The biaxial strain in the (0001) plane at which Pt2Si (P-62m) reaches a chosen mean nearest-neighbour distance

At which biaxial strain in the (0001) plane does the mean nearest-neighbour distance of Pt2Si (P-62m) come to 2.39 Å, within 0.01 Å? This is determined here with MACE-MPA-0 calculations carried out in MACE. For this question, the available settings are -2.4, -1.2, 0, +1.2 and +2.4 %. Runs at any setting in between cannot be made.

The initial run is made at 0 % and gives 2.43 Å. So far the value is too high. Since stretching a crystal usually moves its atoms apart, the next setting should lie on the side that corrects this, and −1.2 % was chosen. It gave 2.41 Å.

A linear estimate from the last two points puts the target at roughly −2.4 %. The next run is therefore made at −2.4 %, the nearest available setting, and gives 2.39 Å. The value now agrees with the target of 2.39 Å within the tolerance, and the search is complete after three runs.